The question is at which biaxial strain in the (0001) plane the strain normal to the plane of Cu2AgSn (P-6m2) reaches 0.812 %, within 0.200 %. Calculations with PET-OMAD-S in UPET 0.3.1 answer it. The available settings are limited to -1.6, -0.8, +0.8 and +1.6 %.

The first run is at +0.8 %. It gives -0.714 %. The last value was too low. It is known that a crystal that is stretched in a plane usually gets thinner across it. We therefore try -1.6 %. With this setting the result is 1.826 %. By a linear estimate, the target lies at about -0.64 %. We take the nearest available setting, -0.8 %. The result is 0.871 %. The result lies within the tolerance. The search took three runs in total.